Among 11 crystals that contain sulfur, a crystal with a formation energy within 0.04 eV/atom of −0.79 eV/atom is sought. Each candidate is calculated in turn with PBE, using Quantum ESPRESSO 7.5.

The following table lists the mean atomic mass of each candidate, which is already available.

```
candidate     structure  mean atomic mass (u)
Li4SO3             P3m1                 13.48
AuPS4               I-4                 59.36
MgHg4S5             R3m                 98.70
Li2TiCu2S4        I-42m                 35.23
Zn3CdS4             R3m                 54.60
CaIrS2O            Cmcm                 62.48
Zn2Cd3S5            R3m                 62.83
MgZnCd2Se2S2       Fmm2                 67.07
Ti2WSnS8           C2/m                 54.56
PbSnS3             Pnma                 84.42
Hg5Te2Se2S          R3m                144.82
```

Among crystals that contain sulfur, a higher mean atomic mass has mostly gone with a higher formation energy in earlier results, and the search uses this as a guide.

The first candidate is AuPS4, with a formation energy of −0.02 eV/atom.

Above the target, the search moves to a lower mean atomic mass and takes Li4SO3 (13.48 u). This gives −1.19 eV/atom.

A linear estimate from the last two results places the target near a mean atomic mass of 29.17 u. The closest remaining candidate is Li2TiCu2S4, at 35.23 u, with −0.93 eV/atom.

From a straight line through the two latest results, the target corresponds to a mean atomic mass of roughly 46.94 u. Among the remaining crystals, Ti2WSnS8 (54.56 u) is closest. Its result is −0.84 eV/atom.

The result falls short of the target. The next candidate therefore has a higher mean atomic mass: Zn3CdS4 (54.60 u), which gives −0.77 eV/atom.

This crystal meets the target of −0.79 eV/atom within the tolerance, and the search stops.